At what biaxial strain in the (010) plane does the minimum optical phonon frequency of TiW (Cmmm) reach 140.28 cm⁻¹, within 0.40 cm⁻¹? Calculations with PBE in the unnamed plane-wave code answer this question. The settings open to calculation are 0, +1, +2 and +3 %.

A first calculation at 0 % gives 145.95 cm⁻¹. The opening run sat at one end of the range of settings. Its value is too high. This leaves only the settings on one side. The search continues with +2 %, which yields 140.45 cm⁻¹. With this result the target is met within the tolerance. In total the search took two runs.